This section searches 11 crystals that contain scandium for one with a maximum zone-centre phonon frequency without LO shift of 734 cm⁻¹. A deviation of 30 cm⁻¹ is allowed. Each candidate is calculated separately with PBEsol in the unnamed code. Earlier calculations give the mean nearest-neighbour distance for every candidate. We collect them in the following table.

| candidate | mean nearest-neighbour distance (Å) |
|---|---|
| La2ScInO6 (P2_1/c) | 2.1536 |
| ScBN2 (P3m1) | 1.7383 |
| Ba2ScTaO6 (Fm-3m) | 2.1848 |
| Y3Sc4InN8 (Pmmm) | 2.3137 |
| Sc3Al3Ga2Ru (P-62m) | 2.6425 |
| ScNbSn2O6 (P4/mmm) | 2.1261 |
| ScVMo2 (P2/m) | 2.6466 |
| Sc6GaN7 (C2/m) | 2.2039 |
| Sr2ScNbO6 (Pmm2) | 2.0934 |
| ScAl2B2N5 (R3m) | 1.7151 |
| Sc2ZnGa (P4/mmm) | 2.8594 |

We use a trend to guide the search. For crystals that contain scandium, earlier results link a larger mean nearest-neighbour distance to a lower maximum zone-centre phonon frequency without LO shift in most cases.

For the first run, I chose ScVMo2. Its calculated maximum zone-centre phonon frequency without LO shift is 298 cm⁻¹. The value lies below the target. A crystal with a smaller mean nearest-neighbour distance is therefore next. This is ScNbSn2O6, at 2.1261 Å. The result is 749 cm⁻¹. This crystal meets the target. No further candidates need to be checked.